# Among films with (0001) faces that contain tin, one crystal with the wanted work function

This search covers 12 films with (0001) faces that contain tin. The target is a work function of 3.919 eV, within 0.020 eV, calculated with PBEsol in SIESTA 5.4.2 for one candidate at a time. For each candidate, previous calculations provide the mean nearest-neighbour distance, as shown below.

| candidate | crystal structure | film | mean nearest-neighbour distance (Å) |
|---|---|---|---|
| CrWSn4(0001) | – | 10 Å, W at the surface | 2.80 |
| WSn2(0001) | P6_222 | 5.0 Å | 2.75 |
| CrSn2(0001) | – | 10 Å, Cr at the surface | 2.83 |
| Hf5Si4Sn6(0001) | – | 13 Å, Si at the surface | 2.77 |
| HfSn2(0001) | – | 13 Å, Sn at the surface | 2.95 |
| CrMoSn4(0001) | – | 10 Å, Mo at the surface | 2.79 |
| Mg3Sn(0001) | – | 13 Å, Mg at the surface | 3.10 |
| Mg9Cd6Sn5(0001) | – | 13 Å, Cd at the surface | 3.09 |
| Hf5Sn6Pb4(0001) | – | 13 Å, Pb at the surface | 2.95 |
| Mg9In6Sn5(0001) | – | 13 Å, In at the surface | 3.08 |
| Mg9Zn6Sn5(0001) | – | 13 Å, Zn at the surface | 2.90 |
| Hf5Ga4Sn6(0001) | – | 13 Å, Ga at the surface | 2.86 |

For films with (0001) faces that contain tin, previous results indicate that the work function is mostly smaller where the mean nearest-neighbour distance is larger. Candidates are chosen accordingly.

For the first candidate, Hf5Sn6Pb4(0001), the work function is found to be 3.832 eV.

The value lies below the target. The next candidate has a smaller mean nearest-neighbour distance: Mg9Zn6Sn5(0001), at 2.90 Å, which gives 3.915 eV.

With the target at 3.919 eV, this result is close enough, and the search concludes with this crystal.